### Search among crystals of space group Cm by band gap

Calculations with r2SCAN in VASP 6.6.1 are made, candidate by candidate, to find which of 9 crystals of space group Cm reaches a band gap of 1.094 eV within 0.080 eV. Before these calculations, the structures were relaxed with PBE. Each candidate is listed below with its known mean atomic mass.

| candidate | mean atomic mass (u) |
|---|---|
| MgZn4CdO6 | 41.2 |
| In6AsP5 | 76.6 |
| ScAlGa2O6 | 30.7 |
| Sn5SbAs6 | 97.1 |
| AlGa3Se6 | 71.0 |
| ScAlGa2N4 | 33.4 |
| Ag2As2Te2SeS3 | 79.6 |
| AlGa2InP4 | 50.6 |
| HfSi5Ge6 | 62.9 |

The choice is guided by earlier results for crystals of space group Cm, in which a higher mean atomic mass mostly came with a smaller band gap.

The band gap of ScAlGa2N4, taken first, comes out as 1.934 eV.

With the result too high, AlGa2InP4 is calculated next, as its mean atomic mass of 50.6 u is higher. The value obtained is 1.567 eV.

A linear estimate from the last two results places the target at a mean atomic mass near 72.8 u. The closest remaining candidate is AlGa3Se6, at 71.0 u, which yields 1.050 eV.

This crystal is therefore the one sought, and the search ends after three runs.